The question addressed here is at which strain along [100] under uniaxial stress the mean nearest-neighbour distance of Si3Ge3N8 (Imm2) comes to 1.8437 Å, allowing a deviation of 0.0010 Å. Calculations with PET-OMat-S, run in UPET, are used to answer it. Because runs are possible only at -4.5, -3, -1.5 and 0 %, any setting outside this list lies beyond what the data set can address.

Starting at 0 %, the value obtained is 1.8682 Å. The value so far was too high, and since stretching a crystal usually moves its atoms apart, the search moved to -1.5 %, which gave 1.8627 Å. The previous step was in the right direction but too small. A run further on, at -3 %, returns 1.8540 Å. A straight line through the last two runs reaches the target at about -4.8 %. The nearest available setting is -4.5 %, and the run there gives 1.8443 Å. As this lies within the tolerance of the target, the search ended at this point.